### Search over strain along [110] under uniaxial stress for a chosen transverse strain of Fe3NiN (Pm-3m)

Which strain along [110] under uniaxial stress gives Fe3NiN (Pm-3m) a transverse strain of 0.5 %, within 0.1 %? Each run is a PBEsol calculation in GPAW 26.7.0. Only the settings -1.5, -0.75, +0.75 and +1.5 % are open for runs.

Run 1 at -0.75 % yields 0.2 %. Current value: too low. It is known that a crystal that is stretched in one direction usually shrinks across it. This points to -1.5 % as the next setting, and it gives 0.5 %. This meets the target within the tolerance, and no further runs are needed.